Which of 15 crystals of two elements has a maximum zone-centre phonon frequency without LO shift of 468 cm⁻¹, within 50 cm⁻¹, was determined by calculating the maximum zone-centre phonon frequency without LO shift of the candidates one by one with r2SCAN+rVV10 in the unnamed plane-wave code.

The following table lists the candidates together with their volume per atom, taken from earlier calculations.

| candidate | structure | volume per atom (Å³) |
|---|---|---|
| As2S3 | C2/m | 21.789 |
| PbI2 | R-3m | 42.589 |
| MoS2 | P6_3/mmc | 18.073 |
| AlRh | CsCl type | 13.112 |
| WSe2 | P6_3/mmc | 20.667 |
| PbS | rock salt | 26.217 |
| BN | Fmm2 | 8.917 |
| Fe2Ni | antifluorite | 13.531 |
| MoO3 | P2_1/m | 12.350 |
| As2Se3 | C2/m | 24.152 |
| ZnO | P4/nmm | 13.120 |
| Se2C | rutile | 30.420 |
| InTe | P6_3/mmc | 35.926 |
| MoS2 | R3m | 18.034 |
| Fe3Pd | Cu3Au type | 12.875 |

Earlier results for crystals of two elements show that those with a larger volume per atom mostly have a lower maximum zone-centre phonon frequency without LO shift. This trend was used to guide the choice of candidates.

The search was started with As2S3, giving 355 cm⁻¹. Since the value fell short of the target, MoS2 (P6_3/mmc), with a smaller volume per atom of 18.073 Å³, was calculated next, yielding 474 cm⁻¹. With this value, the crystal sought was found, and no further candidates were examined.